Using Stillinger-Weber in LAMMPS 22 Jul 2025, I searched for the biaxial strain in the (11-20) plane at which the calculated volume per atom of Zn2TeS (P3m1) equals 23.90 Å³ to within 0.03 Å³. Calculations can be carried out only at the following settings: -2.25, -1.5, -0.75 and 0 %.

The initial calculation at -0.75 % resulted in 24.07 Å³. It is known that stretching a crystal usually gives it more volume. As my value so far was too high, I moved to -2.25 %, where the calculation gave 23.69 Å³. From a linear estimate through the last two points, the target should lie at roughly -1.42 %. I chose -1.5 % as the nearest available setting, which gave 23.88 Å³. The result agrees with the target within the tolerance, and the search was complete after three runs.